# Effective hole mass as a criterion for choosing among crystals of space group P-4m2

The aim is to identify, among 12 crystals of space group P-4m2, a crystal with an effective hole mass within 0.060 mₑ of 1.344 mₑ. The effective hole mass is obtained with r2SCAN in GPAW for a single candidate at a time.

The band gap of each candidate, known from earlier calculations, is listed in the table below.

| candidate | band gap (eV) |
|---|---|
| Al2BiAs | 0.58 |
| CsKAl2F8 | 7.55 |
| GePbC2 | 0.56 |
| ZnPbS2 | 0.85 |
| CdPbS2 | 1.41 |
| CdSnS2 | 0.84 |
| CsKMgTe2 | 1.80 |
| HfSnC2 | 0.96 |
| LiGa3As2Se2 | 1.22 |
| InBN2 | 1.14 |
| AlInSbP | 0.57 |
| HfSnO4 | 2.64 |

The selection is guided by a trend found earlier for crystals of space group P-4m2: those with a larger band gap tend to have a larger effective hole mass.

LiGa3As2Se2 is calculated first and gives 0.288 mₑ.

Since the value is too low, HfSnO4 is calculated next, its band gap (2.64 eV) being larger. The result is 1.656 mₑ.

Drawing a straight line through the last two points, one expects the target at a band gap of roughly 2.32 eV. CsKMgTe2, with 1.80 eV, lies nearest to this and yields 1.310 mₑ.

Its value lies within the tolerance, and this crystal is accordingly the one that was sought. The search required three runs.